**Finding the biaxial strain in the (0001) plane that gives Zn3Hg3SeS5 (P3m1) a chosen strain normal to the plane**

For Zn3Hg3SeS5 (P3m1), a strain normal to the plane of 1.6 % is targeted, with a tolerance of 0.1 %. The biaxial strain in the (0001) plane is varied, and each setting is calculated with MACE-MPA-0+D3(BJ) in MACE. Only the settings -2, -1, +1 and +2 % are accessible in the calculations.

Starting at −1 %, the calculation returns 0.7 %.

The value obtained so far was too low. It is known that a crystal that is stretched in a plane usually gets thinner across it. The next run therefore used −2 %, on the side this points to. It gave 1.5 %. With this result, the target of 1.6 % is met within the tolerance. The search is complete.